# Locating a required band gap among crystals that contain nitrogen

Task: search 10 crystals that contain nitrogen for a band gap of 6.3 eV within 0.1 eV, running HSE06@PBE in GPAW for one candidate at a time. All crystal structures had first been relaxed with PBEsol. Each candidate's mean atomic mass is available from the start:

\begin{tabular}{lr}
\hline
candidate & mean atomic mass (u) \\
\hline
Ca2NF (P-3m1) & 28 \\
SrC2S2N2 (C2/c) & 29 \\
AlB2N3 (Cmc2\_1) & 15 \\
Li3TlH8N4 (I-4) & 18 \\
ZrHfW2N4O4 (Cm) & 63 \\
YAl3Ga3InN8 (Pm) & 38 \\
Al3Ga5N8 (I-4m2) & 34 \\
YGaN2 (P-4m2) & 47 \\
ZrSiGe4N8 (R3m) & 37 \\
Ca3NF3 (Pm-3m) & 27 \\
\hline
\end{tabular}

Use the trend found earlier for crystals that contain nitrogen: a higher mean atomic mass mostly means a smaller band gap.

1. The first candidate is Ca3NF3, with a band gap of 3.4 eV.
2. This is too low, so a crystal with a lower mean atomic mass comes next: AlB2N3, with a mean atomic mass of 15 u. It gives 6.3 eV.

The search ends here: this crystal is the one sought, after two runs.